At which strain along [001] under uniaxial stress does the band gap of BaZr2PbO6 (Pmm2) come to 3.34 eV, within 0.01 eV? Calculations with PBEsol, performed in Quantum ESPRESSO, are used to answer this. Only the following settings can be evaluated: -1.6, -0.8, 0, +0.8 and +1.6 %.

The first run, at 0 %, gives 3.36 eV.
Since the result exceeds the target and the direction is not yet known, a further run is made at +1.6 %, giving 3.42 eV.
The linear estimate based on the last two runs is approximately -0.53 %. The closest setting that can be used is -0.8 %, and it yields 3.33 eV.
This satisfies the tolerance, and the search is concluded.